## Mean nearest-neighbour distance of HfTa2NbO8 (Imm2) as a function of biaxial strain in the (100) plane

Runs in MACE 0.3.16 with MACE-MPA-0 are used to find the biaxial strain in the (100) plane at which the mean nearest-neighbour distance of HfTa2NbO8 (Imm2) comes to 2.049 Å, to within 0.001 Å. The choice is restricted to -0.8, 0, +0.8 and +1.6 %.

A first run is made at 0 %. It gives 2.037 Å.
The value so far is too low. Since stretching a crystal usually moves its atoms apart, the next setting is +1.6 %, on the side this points to. It gives 2.049 Å.
The result is within the tolerance. The search is complete after two runs.